At what share of In replaced by Al does the Debye temperature of Mg5In2 (C2/m) come to 348 K, within 6 K? This is answered by calculations with PET-MAD-S 1.6, carried out in UPET. Within this data set, results can only be looked up at 25, 50, 75 and 100 %.

The first run, at 25 %, gives 313 K. The search started at one end of the available settings. That first value is too low, so the remaining candidates all lie on one side, and 75 % comes next. Its result is 379 K. Following a straight line through the two most recent runs, the target would be met at roughly 52 %. At 50 %, the nearest setting, the result is 347 K. The result is within the tolerance, so the search stops here.